The task is to find, among 9 crystals of space group Cm, one with a shear modulus of 25.6 GPa, give or take 0.6 GPa. Each candidate is calculated in turn with Stillinger-Weber in LAMMPS. Earlier calculations already give the mean nearest-neighbour distance of each candidate. The table below lists them.

| candidate | mean nearest-neighbour distance (Å) |
|---|---|
| ZnCd2HgTe4 | 2.72 |
| Zn5Cd5Se8S2 | 2.47 |
| Hg4TeSe3 | 2.65 |
| Zn2Cd3Te2Se2S | 2.54 |
| ZnCd2HgSe4 | 2.54 |
| Zn2Cd3Se3S2 | 2.45 |
| Zn3HgTe2Se2 | 2.55 |
| ZnCd2HgS4 | 2.43 |
| Zn4Hg4Se3S5 | 2.42 |

For crystals of space group Cm, the mean nearest-neighbour distance and the shear modulus tend to move in opposite directions. Earlier results show that a larger mean nearest-neighbour distance mostly means a lower shear modulus. The search follows that hint.

The search opens with Zn2Cd3Te2Se2S. Its shear modulus is 26.7 GPa. The result is too high. The next pick is Zn3HgTe2Se2, with a larger mean nearest-neighbour distance of 2.55 Å. It returns 26.0 GPa. The result falls within the tolerance. This is the crystal the search set out to find.